At what pressure does the Fermi velocity of ZnGeN2 (P-6m2) reach 3.731 ×10⁵ m/s, within 0.060 ×10⁵ m/s? Calculations with PBE+D3(BJ) in GPAW are used to answer this. The settings open to calculation are restricted to 0, 4, 8 and 12 GPa.

The initial run is made at 12 GPa and gives 3.988 ×10⁵ m/s. At the extreme setting used first, the value was too high. This leaves only the settings on one side to be tried. The run at 4 GPa gives 3.554 ×10⁵ m/s. A linear estimate from the last two results places the target near 7.3 GPa. The closest setting that can be used is 8 GPa, which yields 3.842 ×10⁵ m/s. The search ends without a setting within the tolerance. Neighbouring settings 4 GPa and 8 GPa give results on either side of 3.731 ×10⁵ m/s. Of these, 8 GPa is closer, with 3.842 ×10⁵ m/s. Interpolating linearly places the target at about 6.5 GPa.

The following table gives every run, in the sequence in which it was performed.

| pressure (GPa) | mean Fermi velocity (×10⁵ m/s) |
|---|---|
| 12 | 3.988 |
| 4 | 3.554 |
| 8 | 3.842 |